I sought the pressure at which the lattice parameter a of InCd2SbO2 (I4/mmm) comes to 4.2966 Å with a tolerance of 0.0030 Å, running WC calculations in SIESTA at several settings. The available data are limited to the settings 0, 2.5, 5 and 7.5 GPa.

A first calculation at 7.5 GPa yields 4.2769 Å.

The search has so far produced a value that is too low. As pressure usually shortens the lattice parameters, the setting to try next is 5 GPa. Its result is 4.2952 Å.

That is close enough to 4.2966 Å, and the search is complete.